The task was to determine at which biaxial strain in the (10-10) plane Te (P3_121) has a volume per atom of 31.59 Å³ to within 0.02 Å³. I answered it with PBE+D3(BJ) runs in GPAW. Only the settings -1.5, -1, -0.5 and 0 % are open to me for calculations.

At 0 %, the first result was 31.72 Å³. At this point the result is too high. I know that stretching a crystal usually gives it more volume, so the next setting to try is -1 %. It gave 31.46 Å³. The linear estimate from the two latest runs is -0.50 %. Taking the nearest setting, -0.5 %, I obtained 31.59 Å³. The result lies within the tolerance of the target, so no further runs are needed.